Out of 17 crystals of three elements, we want the one with a density of 13.5 g/cm³, within 0.4 g/cm³. Candidates are calculated in turn with optB88-vdW, using VASP.

Listed below is the known mean atomic mass for each of the candidates.

| candidate | structure | mean atomic mass (u) |
|---|---|---|
| Si2Bi2O7 | Fd-3m | 53.28 |
| CuPd2Sn | P4/mmm | 98.77 |
| LiAl2Rh | Heusler | 40.95 |
| LiPt2Sn | Heusler | 128.95 |
| Hf2SO | P-6m2 | 101.26 |
| TiTaW2 | P4mm | 149.12 |
| MnFe2Pt | P-6m2 | 90.43 |
| W3MoSi8 | C2/m | 72.68 |
| Sn2SeS | P4/mmm | 87.11 |
| Be2HgP2 | P-3m1 | 56.11 |
| ZrTi2N3 | I4/mmm | 38.16 |
| Al2CuRh | P3m1 | 55.10 |
| ZnBeTe2 | Pmc2_1 | 82.40 |
| Tl2BrCl | P4/mmm | 131.03 |
| Al3NiRh2 | P4/mmm | 57.58 |
| LuYF6 | P2/m | 47.23 |
| CoW4P | P4/mcc | 137.54 |

For crystals of three elements, earlier results point to a pattern: when the mean atomic mass is higher, the density is mostly higher as well. We choose candidates with that in mind.

We start with CoW4P: 16.1 g/cm³. Since that is too high, we choose CuPd2Sn, with a lower mean atomic mass of 98.77 u, and obtain 10.4 g/cm³. A straight line through the last two results puts the target at a mean atomic mass of about 119.86 u. The nearest remaining candidate is LiPt2Sn, at 128.95 u, and it gives 13.3 g/cm³. The search stops with this crystal, since it is the one we were looking for.